We search 11 films that contain tellurium for an ionisation energy of 4.73 eV, within 0.06 eV, and calculate the ionisation energy for one candidate at a time with SCAN in VASP. Before these calculations, we relax the crystal structures with PBEsol.

Earlier calculations supply the band gap for all candidates, and I list them here.

| candidate | crystal structure | film | band gap (eV) |
|---|---|---|---|
| Ge3TeSeS(010) | Cm | 7.9 Å | 0.87 |
| LiBiTeSe(100) | Pmn2_1 | 4.5 Å | 1.38 |
| Zn2Cd2TeS3(11-20) | – | 8 Å, Te at the surface | 2.60 |
| MgZn2Te3(11-20) | P3m1 | 8.7 Å | 2.42 |
| Zn2Te3O8(001) | C2/c | 11.5 Å | 3.64 |
| ZnTe(110) | zinc blende | 10.7 Å | 2.03 |
| Sc2GeTe4(100) | I-4m2 | 8.7 Å | 0.56 |
| Ga2Cu2Te3Se(110) | – | 8 Å, Se at the surface | 1.05 |
| TaAlTeO3(001) | – | 10 Å, Te at the surface | 0.23 |
| SnPbTeSe(11-20) | R3m | 8.8 Å | 0.91 |
| Sn2Pb3Te3Se2(010) | Imm2 | 12.5 Å | 0.64 |

The choice follows a trend from earlier results. In films that contain tellurium, the ionisation energy is mostly higher when the band gap is larger.

We begin the search with ZnTe(110). Its ionisation energy comes out as 5.32 eV.

Since the last value is too high, the next candidate is Ga2Cu2Te3Se(110), with a smaller band gap of 1.05 eV. We obtain 5.03 eV.

With the result above the target, we turn to a smaller band gap. The candidate Sc2GeTe4(100) has a band gap of 0.56 eV and gives 4.70 eV.

The search stops here, after three runs, because this crystal meets the target closely enough.